The aim was to find which of 12 crystals that contain titanium had a maximum zone-centre phonon frequency without LO shift of 970.1 cm⁻¹, within 20.0 cm⁻¹. The maximum zone-centre phonon frequency without LO shift was calculated with MACE-MPA-0+D3(BJ) in MACE for one candidate at a time. The following table records the bulk modulus of the candidates, taken from calculations made earlier.

```json
[
  {"candidate": "ZrTiSn2S8", "structure": "P2", "bulk modulus (GPa)": 44},
  {"candidate": "BaSr2Ti3O9", "structure": "P-3m1", "bulk modulus (GPa)": 180},
  {"candidate": "SrTi2SnO6", "structure": "Fm-3m", "bulk modulus (GPa)": 193},
  {"candidate": "Mg2TiGeO6", "structure": "R3", "bulk modulus (GPa)": 166},
  {"candidate": "BaSrHfTiO6", "structure": "Pmmm", "bulk modulus (GPa)": 172},
  {"candidate": "Ti2BrN2Cl", "structure": "Pmm2", "bulk modulus (GPa)": 46},
  {"candidate": "LaTi2AgO6", "structure": "P4/mmm", "bulk modulus (GPa)": 201},
  {"candidate": "SrTi2PbO6", "structure": "Fm-3m", "bulk modulus (GPa)": 182},
  {"candidate": "Hf4Ti2SiGeO16", "structure": "P-4m2", "bulk modulus (GPa)": 213},
  {"candidate": "ZrHf2TiS8", "structure": "C2/m", "bulk modulus (GPa)": 46},
  {"candidate": "KTiCuN2", "structure": "P-4m2", "bulk modulus (GPa)": 85},
  {"candidate": "ZrTiPb2O6", "structure": "Fm-3m", "bulk modulus (GPa)": 172}
]
```

In earlier results for crystals that contain titanium, crystals whose bulk modulus was higher mostly also had a higher maximum zone-centre phonon frequency without LO shift. Candidates were chosen with this in mind.

The first calculation, for SrTi2SnO6, yielded 822.2 cm⁻¹. To raise the result, a candidate with a higher bulk modulus was selected, namely Hf4Ti2SiGeO16 (213 GPa). It gave 967.0 cm⁻¹. This result identified the crystal that had been sought, after two runs.